For CaCuO2 (P4/mmm), the biaxial strain in the (100) plane giving a volume per atom of 11.11 Å³ within 0.03 Å³ is located by calculations with PET-MAD-S 1.6 in UPET 0.3.1. Calculations are available only at the following settings: -4.5, -3, -1.5 and 0 %.

At -4.5 %, the first run yields 10.91 Å³. It is known that stretching a crystal usually gives it more volume. As the value was too low, the search moved to -3 %, and the result was 11.13 Å³. This lies within the tolerance of the target value, and the search ends here. By interpolation between the runs, the value 11.11 Å³ corresponds to about -3.14 %.